# A crystal with a prescribed Debye temperature from among crystals that contain tellurium

The question here is which of 14 crystals that contain tellurium has a Debye temperature of 210.37 K, to within 3.00 K. I calculated the Debye temperature of the candidates one after another with PET-OMAD-S, using UPET. Earlier calculations provide the mean nearest-neighbour distance for each of the candidates. These values are collected in the table below.

```
candidate	structure	mean nearest-neighbour distance (Å)
Zn6HgTe7	R3m	2.6408
LiIn2AgTe4	I-4	2.7430
ZnCdTe2	R3m	2.6803
ZnBeCdTe3	P3m1	2.5627
Zn4Cd6TeSe3S6	P1	2.4364
Zn2CdTeSe2	P3m1	2.4919
KLiHgTe2	I-4m2	3.0283
AlAgSiTe3Se	P1	2.4733
Cu2HgSiTe4	I-42m	2.5852
Cd3Hg3Te2SeS3	P31m	2.5882
GeBiTe2	R-3m	3.0129
Mg2Zn2CdTe5	I-4m2	2.7039
LiScTeS	Pmm2	2.4958
Zn2Cd2TeSeS2	Fmm2	2.4505
```

The choice of candidates was guided by earlier results for crystals that contain tellurium, in which a larger mean nearest-neighbour distance was mostly accompanied by a lower Debye temperature.

I began with Mg2Zn2CdTe5 and found a Debye temperature of 188.33 K.

That is too low. Moving to a smaller mean nearest-neighbour distance, I calculated Zn6HgTe7, whose mean nearest-neighbour distance is 2.6408 Å, and found 197.90 K.

Drawing a straight line through the two most recent points, I expect the target at a mean nearest-neighbour distance of roughly 2.5586 Å. I therefore calculated ZnBeCdTe3, whose mean nearest-neighbour distance of 2.5627 Å is the closest left, and obtained 208.44 K.

This matches the target of 210.37 K within the tolerance, so the search ended here after three runs.